Which of these 12 crystals that contain aluminium has an effective hole mass of 0.75 mₑ, to within 0.03 mₑ? We work through them one at a time with GLLB-SC in GPAW. Keep in mind that the geometries were taken from a PBE relaxation done beforehand.

From earlier calculations we already know the band gap of every candidate. Here they are:

| candidate | band gap (eV) |
|---|---|
| AlP (zinc blende) | 2.8 |
| AlGa6InP8 (Pm) | 2.3 |
| GaAlN2 (R3m) | 4.1 |
| AlGa3As3P (Amm2) | 1.4 |
| AlGa5P6 (Cm) | 2.6 |
| Al2InN3 (Cm) | 2.9 |
| AlCuS2 (I-42d) | 3.6 |
| AlN (P6_3/mmc) | 5.2 |
| ScAl4BN6 (P3m1) | 4.5 |
| Al3InAs4 (P-43m) | 2.1 |
| AlGaO3 (Cm) | 5.6 |
| GaAlP2 (R3m) | 2.7 |

Among crystals that contain aluminium, a larger band gap mostly goes with a larger effective hole mass, according to earlier results. This tells us where to look first. For AlGaO3, the first candidate, the effective hole mass is 5.12 mₑ. To bring the value down we choose a smaller band gap: AlGa3As3P has 1.4 eV and gives 0.17 mₑ. The linear estimate says a band gap of about 1.9 eV. We pick Al3InAs4, whose band gap of 2.1 eV is the closest available, and obtain 0.25 mₑ. That is too low, so next we take a crystal with a larger band gap: GaAlP2, whose band gap is 2.7 eV. It gives 0.30 mₑ. To bring the value up we choose a larger band gap: Al2InN3 has 2.9 eV and gives 0.75 mₑ. That is close enough to 0.75 mₑ, and this crystal is the one we were after.